This section looks for one among 8 crystals that contain carbon with a bulk modulus of 221.81 GPa, within 6.00 GPa. Candidates are calculated one at a time with PET-MAD-S 1.6 in UPET. The following table collects known values. It lists the volume per atom of each candidate, as found in earlier calculations.

| candidate | volume per atom (Å³) |
|---|---|
| Lu6ZnPbC2 (P4/mmm) | 20.905 |
| HfTaC2 (P4/mmm) | 11.697 |
| Ta2W3CN4 (I4/mmm) | 10.711 |
| NbVSiC (R3m) | 12.758 |
| V3W2C5 (I-4m2) | 12.009 |
| Hf2GeSnC2 (Imm2) | 19.109 |
| TaC (WC type) | 11.554 |
| Hf3Nb5C5N3 (Amm2) | 11.500 |

For crystals that contain carbon, a larger volume per atom mostly goes with a lower bulk modulus. The search uses this as a guide.

The search begins with Lu6ZnPbC2, which gives 92.78 GPa.

This is too low. So the next candidate should have a smaller volume per atom. It is NbVSiC, with a volume per atom of 12.758 Å³. It gives 193.55 GPa.

This falls short of the target. The next crystal, Hf3Nb5C5N3, has a smaller volume per atom of 11.500 Å³. Its result is 259.23 GPa.

On a straight line through the last two points, the target lies at a volume per atom of about 12.217 Å³. V3W2C5, with 12.009 Å³, is nearest among those left. Its result is 223.69 GPa.

The value is close enough to 221.81 GPa. This crystal is therefore the answer.